Finding the biaxial strain in the (010) plane that gives TaNbO5 (Pmc2_1) the wanted minimum direct gap

I want to know at which biaxial strain in the (010) plane the minimum direct gap of TaNbO5 (Pmc2_1) comes to 2.76 eV, within 0.01 eV. To find out, I run LDA calculations in VASP 6.6.1. The settings at which I am able to carry out runs are -1, 0, +1 and +2 %.

A run at 0 % comes first, and it yields 2.71 eV. The value so far is too low, but I do not yet know which way to go. A second run at -1 % gives 2.76 eV. With this I have reached 2.76 eV within the tolerance, after two runs in all.